Finding a suitable transverse speed of sound among crystals of four elements

This search looked for a crystal among 14 crystals of four elements with a transverse speed of sound of 4.64 km/s, within 0.10 km/s. The transverse speed of sound was computed one candidate at a time, with PET-MAD-S 1.6 in UPET. Earlier calculations had given the mean nearest-neighbour distance for each candidate, as shown in the following table.

| candidate | structure | mean nearest-neighbour distance (Å) |
|---|---|---|
| In2AuSn2Sb | R3m | 2.912 |
| Zn2AlAgS4 | I-42m | 2.315 |
| ZnAlInS4 | R3m | 2.394 |
| TiNbAlC | P6_3mc | 2.313 |
| Sc6AlIn3N10 | Pm | 2.210 |
| V3W2MoSi3 | I4mm | 2.605 |
| Sn4TeSe2S5 | Cm | 2.638 |
| GaCuTeSe | P3m1 | 2.448 |
| ZrTi2VSi8 | Amm2 | 2.482 |
| W2MoSi3Ge3 | I4mm | 2.610 |
| BaSrHf2O6 | P4/mmm | 2.234 |
| NbV8MoSi6 | I-42m | 2.452 |
| Li2MoGeSe6 | R-3 | 2.527 |
| Mg3Pb5SeS7 | R3m | 2.838 |

Earlier results showed a trend for crystals of four elements: those with a larger mean nearest-neighbour distance mostly had a lower transverse speed of sound. This guided which candidate was tried.

I started with W2MoSi3Ge3, which gave 3.97 km/s. Since the result was below the target, I moved to a smaller mean nearest-neighbour distance and took ZrTi2VSi8 (2.482 Å). This gave 4.68 km/s. This met the target: ZrTi2VSi8 gave 4.68 km/s, and two runs had been needed in total.